## Finding a target bulk modulus among crystals of space group Pmm2

The goal is a bulk modulus of 279.85 GPa, within 9.00 GPa. The candidates are 12 crystals of space group Pmm2. We calculate them one after the other with PET-MAD-S 1.6, using UPET 0.3.1.

The table below shows the volume per atom for each candidate. These values come from earlier calculations.

| candidate | volume per atom (Å³) |
|---|---|
| Ca2Li2AsP | 20.6 |
| TiWGe2 | 15.7 |
| ZrWS2 | 15.9 |
| Al5InP6 | 21.3 |
| Ag3Pd3Sn2 | 17.3 |
| TiWN2 | 9.9 |
| NbMo3C2N2 | 10.5 |
| Al5InSb6 | 30.4 |
| HfNb2MoN4 | 10.7 |
| Al5InAs6 | 23.7 |
| CdHg3Te3S | 32.9 |
| Mg3CdTeSeS2 | 26.6 |

We use a trend from earlier results. In crystals of space group Pmm2, a larger volume per atom usually comes with a lower bulk modulus. The search begins with Al5InSb6, which gives 49.36 GPa. This falls short. We try HfNb2MoN4, with a smaller volume per atom of 10.7 Å³. It gives 246.31 GPa. The result is too low. Next comes a crystal with a smaller volume per atom. We take TiWN2 (9.9 Å³) and get 284.71 GPa. So this crystal is the one we wanted. We stop.